At which biaxial strain in the (001) plane does the in-plane stress of Cd4TeSe2S (Pm) reach -1.38 GPa, within 0.10 GPa? Calculations with PBEsol in VASP 6.6.1 answer this. Settings other than -2, -1, +1 and +2 % are not available.

The first run, at +1 %, gives 0.69 GPa.

So far the value is too high, and more stretching needs more tensile stress. This points to -1 %, which gives -0.68 GPa.

A straight line through the last two runs reaches the target at about -2.0 %. The nearest available setting, -2 %, gives -1.36 GPa.

The result is within the tolerance, so the search stops here, after three runs.

The runs are given below in the sequence in which they were performed.

\begin{tabular}{lr}
\hline
strain (\%) & in-plane stress (GPa) \\
\hline
1 & 0.69 \\
-1 & -0.68 \\
-2 & -1.36 \\
\hline
\end{tabular}